Which of 8 crystals of space group R-3 that contain oxygen has a refractive index of 2.177, within 0.009? We calculate the refractive index for one candidate at a time, using PBEsol in VASP.

Earlier calculations give the band gap for each candidate. They are listed in the table below.

```
candidate      band gap (eV)
CdGeO3                 1.562
LaZn2SbO6              2.695
Sr6Li2SbAsO12          3.091
WTeO6                  1.851
Al6WO12                3.118
Mg6WTeO12              3.337
Ga2O3                  2.669
Al6MoO12               2.454
```

Earlier results for crystals of space group R-3 that contain oxygen show a trend. Those with a larger band gap mostly have a lower refractive index. I used this to choose the next candidate. The first candidate is WTeO6. Its refractive index comes out as 2.456. The value is too high, so the next crystal needs a larger band gap. We try LaZn2SbO6 (2.695 eV) and get 2.027. Fitting a straight line to the last two results, we expect the target at a band gap of about 2.400 eV. The best match left is Al6MoO12, with 2.454 eV. This gives 2.175. This is within the tolerance. So this crystal is the one, found after three runs.